Which of 12 point defects in crystals that contain indium has a maximum gap near the Fermi level of 0.320 eV, within 0.030 eV? This is answered by calculating the maximum gap near the Fermi level of one candidate at a time, with PBE+D3(BJ) in VASP.

Previous calculations provide the change in volume per atom of each candidate. They are summarised in the table below.

```
candidate   crystal structure                                                                defect  change in volume (%)
GaInS2                  P-3m1                     25% Zn, +0.75% biaxial strain in the (0001) plane                -1.536
Al3InO6                    R3                                            Sn-doped, cell of 40 atoms                 4.084
Ga2In2SeS3               P3m1  Hg-doped, +1.5% biaxial strain in the (0001) plane, cell of 32 atoms                -0.930
In2TeSe                   R3m                    7.14% Zn, −4.5% biaxial strain in the (0001) plane                -1.432
GaIn3S4                  P3m1                                            Sn-doped, cell of 32 atoms                 0.792
GaIn3Se4                 P3m1                                            Al-doped, cell of 32 atoms                 0.031
Ga3InSe4                   Cm                                                              8.33% Si                -0.274
GaIn3Se2S2               P3m1                                            As-doped, cell of 32 atoms                -0.728
InAlN2                   P3m1                                             S-doped, cell of 48 atoms                 3.246
Ga4In4Se7S               P3m1                                                              8.33% Zn                -1.319
Ga3InS4                  P3m1                                            Si-doped, cell of 32 atoms                -0.697
AlInO3                    R3m                                                               16.7% N                 1.494
```

The choice of candidates is guided by earlier results for point defects in crystals that contain indium. In these, a larger change in volume per atom has mostly come with a larger maximum gap near the Fermi level.

1. Al-doped GaIn3Se4 is calculated first, with a result of 0.427 eV.
2. Too high, so the next choice is Ga3InSe4 with 8.33% Si, whose change in volume per atom is smaller (-0.274 %). The result is 0.384 eV.
3. That is above the target. The next candidate therefore has a smaller change in volume per atom: Si-doped Ga3InS4, at -0.697 %, which gives 1.039 eV.
4. With Si-doped Ga3InS4, the result went the wrong way. This shows that the change in volume per atom is not the only factor, and the search continues from here. To bring the result down, the search picks a crystal with a smaller change in volume per atom: In2TeSe with 7.14% Zn (-1.432 %). It gives 0.661 eV.
5. The last result is too high, so a crystal with a smaller change in volume per atom is next: GaInS2 with 25% Zn, whose change in volume per atom is -1.536 %. It gives 0.337 eV.

This crystal fits the search, and no further candidates are needed.